Choosing among films that contain strontium to match a set ionisation energy

This page records a search among 15 films that contain strontium for an ionisation energy of 2.821 eV, with a tolerance of 0.200 eV. Each candidate is calculated in turn with PBE in GPAW.

Earlier calculations give the following band gaps for the candidates.

| candidate | crystal structure | film | band gap (eV) |
|---|---|---|---|
| SrClF(100) | P4/nmm | 8.3 Å | 5.103 |
| Ba3SrBi2(100) | Immm | 10.6 Å | 0.171 |
| Ba2Sr3O5(001) | – | 13 Å, Ba at the surface | 1.259 |
| Sr2TiSnO6(100) | I4/m | 5.6 Å | 2.940 |
| SrC2(110) | I4/mmm | 14.6 Å | 1.691 |
| SrZnPF(100) | P4/nmm | 4.0 Å | 1.272 |
| SrF2(111) | fluorite | 13.5 Å | 6.302 |
| Sr2NF(11-20) | – | 8 Å, F at the surface | 0.552 |
| SrS(001) | – | 12 Å, Sr at the surface | 2.590 |
| SrCaTeS(11-20) | R3m | 11.0 Å | 1.670 |
| BaSrO2(110) | P4/mmm | 8.2 Å | 1.854 |
| SrBr2(100) | Pnma | 17.3 Å | 4.432 |
| SrCdGeTe4(100) | P-42m | 21.0 Å | 0.283 |
| Sr3H4Cl2(111) | – | 10 Å, Cl at the surface | 2.150 |
| Sr2ZrSnO6(100) | I4/m | 5.8 Å | 2.976 |

Previous results for films that contain strontium point to a trend: a larger band gap mostly comes with a higher ionisation energy. The search follows this trend. A first calculation, for SrClF(100), yields an ionisation energy of 6.620 eV. This is above the target, so we move to a crystal with a smaller band gap, namely Ba2Sr3O5(001) (1.259 eV), which gives 2.282 eV. The last two results, taken on a straight line, reach the target at a band gap of approximately 1.737 eV. The candidate closest to this value is SrC2(110) (1.691 eV), for which the result is 4.617 eV. The linear estimate from the last two results is a band gap of about 1.359 eV. The closest remaining candidate is SrZnPF(100), at 1.272 eV, which gives 4.439 eV. Outcome: no match. The band gap being sought should lie between 1.259 eV and 1.272 eV, judging by the results and the rule behind the search, yet no untried candidate has a band gap in that interval. The best we managed was 2.282 eV, for Ba2Sr3O5(001).